# Selecting from crystals of three elements by maximum zone-centre phonon frequency without LO shift

The task is to find, among 9 crystals of three elements, one whose maximum zone-centre phonon frequency without LO shift is 641 cm⁻¹ to within 20 cm⁻¹. Each candidate is calculated in turn with PET-MAD-S 1.6 in UPET. Earlier calculations provide the volume per atom for all candidates, listed here.

```
candidate          volume per atom (Å³)
Li2MgCd (Heusler)                18.199
Sb3Se2S (P-3m1)                  25.024
ZrTa4C5 (C2/m)                   11.466
Cs5RbBr6 (P2/m)                  39.634
K2Na3Br5 (I4/mmm)                30.436
ZrPtSi2 (Pmn2_1)                 15.744
In5As4P (I-4m2)                  27.861
WMo2S9 (P-3m1)                   25.353
Zr2VN3 (P-6m2)                   11.106
```

For crystals of three elements, earlier results give a useful rule: the volume per atom and the maximum zone-centre phonon frequency without LO shift mostly move in opposite directions, so a larger volume per atom points to a lower maximum zone-centre phonon frequency without LO shift. We let this guide the search. Our first calculation is for In5As4P, with a result of 301 cm⁻¹. The result is below the target, so the next candidate should have a smaller volume per atom. We take Zr2VN3, whose volume per atom is 11.106 Å³, and get 628 cm⁻¹. That is within the tolerance, so this crystal is the one we wanted.